The task is to find, among 10 crystals of space group Pmm2, a crystal whose minimum optical phonon frequency is 69.08 cm⁻¹ to within 3.00 cm⁻¹. Candidates are computed one by one with PET-OMat-S in UPET 0.3.1. For reference, the table below lists the bulk modulus of every candidate, taken from earlier calculations.

```
candidate,bulk modulus (GPa)
AlBSbAs,75
NbPtIrMo5,244
W3Mo5N8,367
Mg2Cd2Te3S,37
Ti2TaPt3Rh6,239
InBAsP,81
NbVCN,306
CuAg5Sn2,74
MoGeSnC,90
Al5NiRh2,132
```

In earlier results for crystals of space group Pmm2, candidates with a higher bulk modulus have mostly had a higher minimum optical phonon frequency, which points the search in a useful direction.

The first candidate is MoGeSnC, with a minimum optical phonon frequency of 59.59 cm⁻¹. That is too low, so next we take a crystal with a higher bulk modulus: Al5NiRh2, whose bulk modulus is 132 GPa. It gives 70.94 cm⁻¹. That matches 69.08 cm⁻¹ within the tolerance, so this crystal is the one sought, found after two runs.